Among 12 crystals that contain bismuth, the task is to identify a crystal whose maximum zone-centre phonon frequency without LO shift equals 221.4 cm⁻¹ within 20.0 cm⁻¹. Each candidate in turn is calculated with MACE-MPA-0 in MACE.

The mean nearest-neighbour distance of each candidate, known from earlier calculations, is listed in the table below.

```
candidate    structure  mean nearest-neighbour distance (Å)
LiNiRhBi         F-43m                               2.7272
GaNi2Bi         Pmn2_1                               2.5239
Ba2Au3Bi3O8        R32                               2.3654
Sr2NbBiO6         I4/m                               2.1757
TiRuBi2O6         R-3m                               2.0767
Li4GaIn2Bi        R-3m                               2.8787
KGe2BiO6         I-42m                               2.0628
Zr5Bi3Sb      P6_3/mcm                               2.9654
KBiTe2            R-3m                               3.2773
Zr2AuBiO6       P4/mmm                               2.2359
KRu2BiO6        P4/mmm                               2.1355
K5Sr2Bi3        I4/mmm                               3.6213
```

Earlier results for crystals that contain bismuth indicate that a larger mean nearest-neighbour distance mostly goes together with a lower maximum zone-centre phonon frequency without LO shift. The choice of candidates was based on this.

The first calculation is made for TiRuBi2O6 and gives 623.4 cm⁻¹. As this is above the target, the next candidate is Zr5Bi3Sb, whose mean nearest-neighbour distance of 2.9654 Å is larger. Its calculation yields 224.2 cm⁻¹. This value meets the target within the tolerance, so this crystal is the one being looked for.